This brief looks for the number of layers at which MgCl2 (CdI2 type) has a minimum direct gap of 6.0 eV, to within 0.1 eV. The calculations use rev-vdW-DF2 and are run with VASP. For reference, the available settings are 1, 2, 3 and 4 layers, and no others.

Starting at 3 layers, the calculation gives 5.7 eV. The value is below the target, and a single run cannot tell the direction, so we try 1 layer next. The result is 6.0 eV. This lies within the tolerance, so the search ends after two runs.